### Which pressure puts the band gap of CsScTl2F6 (I4/m) where I want it

Goal: a band gap of 3.655 eV for CsScTl2F6 (I4/m), within 0.020 eV, by tuning the pressure. Calculations: PBEsol in SIESTA. The structures are not relaxed at this level. I took them from an r2SCAN relaxation done beforehand. For this, I am restricted to runs at 0, 2, 4 and 8 GPa.

Run 1 at 0 GPa: 3.975 eV. My starting point was already at the end of the range, and the result there was too high. That leaves only one direction to go, so the next run was 4 GPa, which gave 3.809 eV. By a straight line through the last two results, the target lies at about 7.7 GPa. I ran the nearest setting, 8 GPa, and got 3.649 eV. That matches 3.655 eV within tolerance. Done.